A target bulk modulus among crystals of four elements

I wanted one of 15 crystals of four elements with a bulk modulus of 37.39 GPa, within 6.00 GPa. The candidates were calculated one by one with PET-OMAD-S+D3(BJ) in UPET 0.3.1. The table below lists the volume per atom of each candidate, as known from earlier calculations.

```
candidate    structure  volume per atom (Å³)
Sc3Al3In2N8         Cm                 10.44
In2Cu2SeS3          C2                 20.87
GaBiSO6           P312                 11.07
SrCaAsBr        P4/mmm                 27.04
Al4B3As6N          R3m                 16.50
Si3GeSe4S4          P1                 22.10
Al2Ga4P3N3        C222                 14.66
Sc2AlInN4         C2/m                 10.56
Al3In5P4N4        P3m1                 17.81
YSc4InN6            Cm                 11.63
Al3InAs2N2          C2                 16.24
AlGaInAs3           Cm                 23.73
GaBAsN           P-6m2                 15.31
Mg4AsBr4Cl         P-6                 26.31
Ga5SbAs2P2          Cm                 21.89
```

For crystals of four elements, earlier results suggest that those with a larger volume per atom mostly have a lower bulk modulus. That helps narrow down which candidate to try.

The first calculation is for AlGaInAs3. It gives 66.14 GPa. Since the result is above the target, I picked a crystal with a larger volume per atom, Mg4AsBr4Cl with 26.31 Å³, and got 34.24 GPa. This one meets the target of 37.39 GPa, so the search ends here after two runs.